Calculations with r2SCAN+rVV10 in VASP seek the strain along [001] under uniaxial stress at which the uniaxial stress of LaN (rock salt) equals 2.082 GPa, within 0.400 GPa. The possible settings are -2.4, -1.2, +1.2 and +2.4 %. Values between them were not calculated.

At −1.2 %, the first result is −2.375 GPa.

The result so far was too low. Since more stretching needs more tensile stress, the next run used +1.2 %. It gave 2.106 GPa.

The result lies within the tolerance. No further runs were needed.